The aim of this experiment is to find the strain along a shortest lattice vector under uniaxial stress at which As2Te3 (single layer) has a mean nearest-neighbour distance of 2.6820 Å, with a tolerance of 0.0005 Å. The runs use PET-MAD-S 1.6+D3(BJ) in UPET 0.3.1. We can perform runs at -1.5, -0.75, 0, +0.75 and +1.5 %, but at no other settings.

Run 1 is made at 0 %. It gives 2.6796 Å. So far the result is too low. It is known that stretching a crystal usually moves its atoms apart. The search therefore continues with +0.75 %, and the calculation returns 2.6822 Å. The deviation from the target is now within the tolerance. The search therefore ends after two runs.